This search looks for the biaxial strain in its plane that gives MoSeS (single layer) a minimum optical phonon frequency of 120.9 cm⁻¹, within 0.6 cm⁻¹. All runs use PET-OMat-S in UPET 0.3.1. Runs can only be done at the following settings: -3, -1.5, 0, +1.5 and +3 %.

Our first run is at 0 %, with a result of 126.2 cm⁻¹. That is too high, and from one run we cannot tell which way to go, so the second run is at +1.5 %. It gives 122.3 cm⁻¹. The step helped but did not get us there, so we push on to +3 %, which gives 119.1 cm⁻¹. The search ends without a match. The target of 120.9 cm⁻¹ lies between the results for +1.5 % and +3 %, which are neighbouring settings, but neither result is within the tolerance. The closest is +1.5 % with 122.3 cm⁻¹. A straight line between the two results would reach the target at about +2.2 %.